Search over pressure for the mean nearest-neighbour distance of NaBr2F (P4/mmm)

The aim was a mean nearest-neighbour distance of 2.3885 Å for NaBr2F (P4/mmm), with a tolerance of 0.0009 Å, reached by varying the pressure. All runs were done in SIESTA 5.4.2 at the LDA level. Runs were available for 0, 0.5, 1 and 1.5 GPa, and only for these.

The run at 0 GPa came first and yielded 2.3991 Å.

0.5 GPa was run next and gave 2.3924 Å. It lay on the side indicated by physics, since pressure usually brings the atoms closer together and the value so far had been too high.

Taking a straight line through the previous two runs, the target lay at about 0.79 GPa. 1 GPa was the nearest setting available and gave 2.3884 Å.

The search ended here, since the result was within the tolerance.

All runs are collected in the table below, in the sequence in which they were performed.

```
pressure (GPa)  mean nearest-neighbour distance (Å)
0                                            2.3991
0.5                                          2.3924
1                                            2.3884
```